## Search over biaxial strain in the (0001) plane for a wanted density of states near the Fermi level of NbMoTeSe3 (P3m1)

At which biaxial strain in the (0001) plane does the density of states near the Fermi level of NbMoTeSe3 (P3m1) reach 0.572 states/eV per atom within 0.005 states/eV per atom? Determined by calculations with LDA in FLEUR. Before these calculations, all structures were relaxed with r2SCAN+D3(BJ). Runs are possible only at -1, 0, +1 and +2 %.

The first run, at 0 %, gives 0.613 states/eV per atom. The result is too high, but a single run does not give the direction. At -1 %: 0.665 states/eV per atom. The last two runs, joined by a straight line, put the target near +0.8 %. At +1 %, the closest setting available: 0.575 states/eV per atom. That matches 0.572 states/eV per atom within tolerance, and the search stops here, after three runs.